Target for this search: a formation energy of −1.453 eV/atom, within 0.080 eV/atom, among 11 crystals of space group Fm-3m. The candidates are calculated one by one with r2SCAN in VASP. For each candidate, the mean nearest-neighbour distance is available from earlier work and is summarised here.

| candidate | mean nearest-neighbour distance (Å) |
|---|---|
| Ag2PtCl6 | 2.53 |
| K2PbClF6 | 2.39 |
| KZr2BiO6 | 2.24 |
| SrCaSn2O6 | 2.19 |
| Ba2NbSnO6 | 2.21 |
| Ca6SiGeN2 | 2.60 |
| NaBiF6 | 2.04 |
| SrTi2SnO6 | 2.12 |
| CsIn2MoF6 | 2.38 |
| Cs2LiYCl6 | 2.83 |
| TiSnCl6 | 2.40 |

Among crystals of space group Fm-3m, a larger mean nearest-neighbour distance has in earlier results mostly gone with a higher formation energy, and the selection is made accordingly. The search began with SrCaSn2O6. Its formation energy came out as −2.420 eV/atom. Too low. Following the rule of thumb, Ag2PtCl6 was chosen next for its larger mean nearest-neighbour distance of 2.53 Å, and it gave −0.494 eV/atom. The straight line through the two latest results met the target at a mean nearest-neighbour distance of about 2.36 Å, and CsIn2MoF6, at 2.38 Å, was the nearest candidate left. It gave −2.239 eV/atom. Drawing a straight line through the previous two results pointed to a mean nearest-neighbour distance of about 2.45 Å. Among those left, TiSnCl6 (2.40 Å) was closest. Its result was −1.434 eV/atom. This identifies the crystal in question, and no further candidates were examined.